Target: a density of 4.64 g/cm³ (tolerance 0.01 g/cm³) for Ti (hcp), adjusted through the biaxial strain in the (0001) plane. Method: PBEsol, VASP. The computed settings are restricted to 0, +0.8, +1.6 and +2.4 %.

The initial calculation at 0 % yields 4.78 g/cm³. The result is too high. The side of the next step is fixed by the fact that stretching a crystal usually lowers its density, and the run at +1.6 % gave 4.69 g/cm³. From a straight line through the previous two runs, the target is expected at about +2.49 %. The next run was therefore made at +2.4 % and gives 4.64 g/cm³. This meets the target within the tolerance, so the search terminates.